Search over strain along [001] under uniaxial stress for a target uniaxial stress in NaH (rock salt)

The aim is to find the strain along [001] under uniaxial stress for which NaH (rock salt) has a uniaxial stress of 0.64 GPa, with a tolerance of 0.10 GPa. Each run is a calculation with PBE+D3(BJ) in Quantum ESPRESSO. Keep in mind that runs exist for -2.4, -1.2, +1.2 and +2.4 % only.

We start at +2.4 %, which gives 1.09 GPa. We know that more stretching needs more tensile stress. With the value too high, the next run uses -1.2 % and gives -0.62 GPa.

A straight line through the two latest points meets the target at roughly +1.5 %, so the next run is at the nearest available setting, +1.2 %. It yields 0.58 GPa. This is within the tolerance, so the search stops here.